Our goal: tune the biaxial strain in the (001) plane until the volume per atom of Ba2Si (antifluorite) comes to 41.156 Å³, to within 0.090 Å³. Each run is a PBEsol calculation done in VASP. The list of possible settings is short: -1.5, -0.75, 0, +0.75 and +1.5 %. Nothing outside that list can be run.

We begin at 0 %, which gives 40.658 Å³. The value so far is too low. We know that stretching a crystal usually gives it more volume, so the next setting should be on the side this points to. That is +1.5 %, and it gives 41.587 Å³.

Putting a straight line through the last two results puts the target at roughly +0.80 %. The closest setting is +0.75 %, and there we get 41.112 Å³. Close enough, so no further runs are needed.